At which biaxial strain in the (0001) plane does the band gap of GaIn3Se4 (P3m1) come to 0.82 eV, within 0.02 eV? Runs with HSE06@PBE in GPAW 26.7.0 were made to find out. The crystal structures had been relaxed with rev-vdW-DF2 beforehand. The set of settings was fixed in advance at -0.5, 0, +0.5 and +1 %, so runs could be made at these values only.

At +1 %, the first run gave 0.68 eV. After the first run at an extreme setting gave a value that was too low, the search was limited to settings on one side. The result for +0.5 % was 0.81 eV. The result fell within the tolerance, and no further runs were needed.